At which share of W replaced by Mo does the effective electron mass of W2Se3S (single layer) reach 0.34 mₑ, within 0.01 mₑ? Calculations with LDA in PySCF answer this. Before these calculations, the structures were relaxed with another method, r2SCAN. Runs could be performed at 0, 25, 50, 75 and 100 % and at no other settings.

To begin with, a run at 100 % gives 0.49 mₑ. With the first run placed at the extreme end of the range and its result too high, the search could only move in one direction. 75 % was therefore tried next, giving 0.45 mₑ. On a straight line through the two latest results, the target falls at about 6 %, and the run at 0 %, the nearest available setting, gives 0.34 mₑ. That result is within the tolerance, and no further runs were needed.